The aim was to find, among 9 crystals of space group P2_13 that contain platinum, one whose lattice parameter a is 4.86 Å to within 0.08 Å, calculating candidates one after another with r2SCAN in VASP 6.6.1. The table gives the known mean atomic mass of every candidate.

```
candidate	mean atomic mass (u)
PtSnSe	130.9
CaPt	117.6
BaPtSn	150.4
PtSbAs	130.6
LiPt	101.0
BaPtGe	135.0
BaPtSi	120.2
PtGe	133.9
MgPt	109.7
```

For crystals of space group P2_13 that contain platinum, earlier results show a larger lattice parameter a mostly where the mean atomic mass is higher, so this trend guides the search.

For BaPtGe, the first candidate, the lattice parameter a is 6.79 Å. The value is above the target, and the next candidate therefore has a lower mean atomic mass. For LiPt, with 101.0 u, the result is 4.73 Å. Too low, so a higher mean atomic mass was needed next. MgPt, with a mean atomic mass of 109.7 u, yields 5.04 Å. Taken together, the results so far and the rule guiding the search place the wanted crystal at a mean atomic mass between 101.0 u and 109.7 u, but none of the remaining untried candidates falls in that range. The closest result was that of LiPt, at 4.73 Å, so the search ends here after three runs without a match.